For ZnS (wurtzite), the biaxial strain in the (0001) plane is sought at which the basal-plane lattice thermal conductivity at 300 K equals 39.67 W/(m K) to within 0.30 W/(m K). The runs are done with PBEsol in GPAW. Runs are available only at -0.75, 0, +0.75 and +1.5 %.

At 0 %, the first result is 41.88 W/(m K). With the result too high and only one run so far, a second is made at -0.75 %: 43.15 W/(m K). A straight line through the last two runs reaches the target at about +1.31 %. The nearest available setting, +1.5 %, gives 37.15 W/(m K). A linear estimate points to roughly +0.55 %, so the next run is at the nearest setting, +0.75 %. It gives 39.85 W/(m K). The value is close enough to the target, so no further run is needed. The search took four runs.